Objective: find the shear strain between [010] and [100] at which the maximum zone-centre phonon frequency without LO shift of SnO2 (Pbcn) reaches 745.2 cm⁻¹ within 0.5 cm⁻¹. Each run is an r2SCAN calculation in the unnamed code. Runs are available only at the following settings: 0, +1.8, +3.6 and +5.4 %.

Starting at 0 %, the result is 743.6 cm⁻¹. The initial run, at the outermost available setting, gave a value that is too low. One side of the range is left. +3.6 % is tried next and yields 748.5 cm⁻¹. A straight line through the two most recent results crosses the target at approximately +1.2 %. Calculated at +1.8 %: 744.9 cm⁻¹. The search is terminated: the tolerance is satisfied after three runs.